## A target formation energy among crystals of space group P-43m that contain phosphorus

Which of 12 crystals of space group P-43m that contain phosphorus reaches a formation energy of 0.183 eV/atom, within 0.030 eV/atom? SevenNet-0 calculations in SevenNet 0.13.0 test one candidate at a time. The table gives the known mean atomic mass for every candidate.

\begin{tabular}{lr}
\hline
candidate & mean atomic mass (u) \\
\hline
Ga4AsP3 & 55.84 \\
Al4AsP3 & 34.47 \\
Y3ZnTlP4 & 73.37 \\
Zn4Cu4AsP3 & 56.96 \\
Mg3Cu3P4 & 38.74 \\
Li4Zn4AsP3 & 38.09 \\
Ga3BP4 & 42.98 \\
Na4Zn4AsP3 & 43.44 \\
In4AsP3 & 78.39 \\
Cd3Sb2P4 & 78.29 \\
GaIn3P4 & 67.26 \\
Cd3Cu3P4 & 65.18 \\
\hline
\end{tabular}

Earlier results for crystals of space group P-43m that contain phosphorus show that a higher mean atomic mass mostly goes with a higher formation energy, which guides the choice.

The search starts with Zn4Cu4AsP3, which gives -0.081 eV/atom. To go up, the next choice is Cd3Sb2P4, whose mean atomic mass of 78.29 u is higher. It gives 0.186 eV/atom. With this result the search has found its crystal, after two runs.